The task is to find which of 9 crystals of space group R3m has an elastic constant C12 of 26.1 GPa, within 4.0 GPa. The elastic constant C12 is calculated for one candidate at a time, with PET-OMAD-S in UPET. The mean nearest-neighbour distance of each candidate is known from earlier calculations. The table lists these values.

| candidate | mean nearest-neighbour distance (Å) |
|---|---|
| SiPb9 | 2.897 |
| Cd8TeSe4S3 | 2.579 |
| Mg3Zn4HgS8 | 2.355 |
| Zn2TeSe | 2.489 |
| TaNb2WB4 | 2.264 |
| Ga2In3As3P2 | 2.485 |
| GaIn4As5 | 2.581 |
| Ti2Mo2CN3 | 2.098 |
| ZnCd3HgTe5 | 2.759 |

The choice of candidates is guided by earlier results. For crystals of space group R3m, those with a larger mean nearest-neighbour distance mostly have a lower elastic constant C12.

Candidate 1 is TaNb2WB4, with an elastic constant C12 of 125.4 GPa.

The value is above the target. The next candidate should have a larger mean nearest-neighbour distance. GaIn4As5 has 2.581 Å, and it gives 35.0 GPa.

The result is too high. So the search turns to a larger mean nearest-neighbour distance. The choice is ZnCd3HgTe5, at 2.759 Å. Its result is 30.9 GPa.

Too high a value calls for a larger mean nearest-neighbour distance. The next candidate is SiPb9, at 2.897 Å. The result is 24.7 GPa.

The result matches the target of 26.1 GPa within the tolerance. The search ends with this crystal.